The question is at which biaxial strain in the (110) plane the mean nearest-neighbour distance of GaP (zinc blende) reaches 2.3867 Å, within 0.0007 Å. We answer it with optB88-vdW calculations in VASP. The available runs are at -0.5, 0, +0.5 and +1 % only.

At 0 % the result is 2.3804 Å. The current value is too low, and stretching a crystal usually moves its atoms apart. So the next run uses +1 %. The result is 2.3867 Å. +1 % gives 2.3867 Å, which is within range of 2.3867 Å. We are done after two runs.